Out of 9 crystals of three elements, the goal is one with an effective hole mass of 0.6 mₑ, within 0.1 mₑ. Candidates are calculated one after another with r2SCAN in Quantum ESPRESSO. The crystal structures were relaxed beforehand with PBEsol, not with the method used for these values.

The band gap of every candidate is available from previous calculations, listed below.

| candidate | structure | band gap (eV) |
|---|---|---|
| ZnBeS2 | P3m1 | 3.573 |
| B2CS | R3m | 1.204 |
| TiSiC2 | P6_3mc | 1.277 |
| LiNbCl6 | R-3 | 2.465 |
| ZrHfO4 | Pc | 4.514 |
| NaAgBr2 | P4/mmm | 1.498 |
| MgHg3S4 | Pm | 0.495 |
| K2WO4 | C2/m | 5.039 |
| RbLiI2 | P4/mmm | 3.980 |

Earlier results for crystals of three elements show that those with a larger band gap mostly have a larger effective hole mass. That is a useful guide when choosing the next candidate.

Starting with RbLiI2, the result is 0.9 mₑ. We are above the target, so I chose ZnBeS2, which has a smaller band gap (3.573 eV). The calculation gives 0.6 mₑ. So this crystal is the one, found after two runs.